Which share of Hf replaced by Si brings the volume per atom of HfO2 (rutile) to 10.3 Å³, within 0.2 Å³, was established by successive SevenNet-l3i5 calculations with SevenNet 0.13.0. Calculations are available only at 0, 25, 50, 75 and 100 %, so the search is confined to these settings.

The search begins at 100 %, where the value is 8.0 Å³. With the first run placed at one end of the range of settings and its result too low, the remaining candidates all lay on one side, and the following run, at 50 %, gave 10.4 Å³. This lies within the tolerance, and the search ended there.